The aim is to identify, from 11 crystals of space group C2/m that contain sulfur, a crystal whose band gap equals 2.633 eV with a tolerance of 0.100 eV. Candidates are calculated one after another with HSE06@PBE in GPAW 26.7.0. Structural relaxation was carried out beforehand at the PBEsol level. The mean atomic mass, already known for every candidate, is listed below.

<table>
<tr><th>candidate</th><th>mean atomic mass (u)</th></tr>
<tr><td>Ge2SeS</td><td>64</td></tr>
<tr><td>NaLiS2</td><td>24</td></tr>
<tr><td>Na2PS3</td><td>29</td></tr>
<tr><td>PtSn3Se4S4</td><td>83</td></tr>
<tr><td>Na3Lu2YS6</td><td>58</td></tr>
<tr><td>Sr2MgB2S6</td><td>38</td></tr>
<tr><td>KHgS</td><td>91</td></tr>
<tr><td>Zn3As2S2Cl8</td><td>46</td></tr>
<tr><td>Li2LuBiS4</td><td>66</td></tr>
<tr><td>Pb6Te2SeS3</td><td>139</td></tr>
<tr><td>Sr2PtSO6</td><td>50</td></tr>
</table>

Earlier results for crystals of space group C2/m that contain sulfur indicate that those with a higher mean atomic mass mostly have a smaller band gap, and this trend guides the choice of candidates.

The search starts with KHgS, yielding 1.691 eV. Since the result lies below the target, the next candidate should have a lower mean atomic mass. The choice is Li2LuBiS4 (66 u), giving 2.606 eV. Agreement with 2.633 eV is achieved within the tolerance, identifying this crystal as the one sought.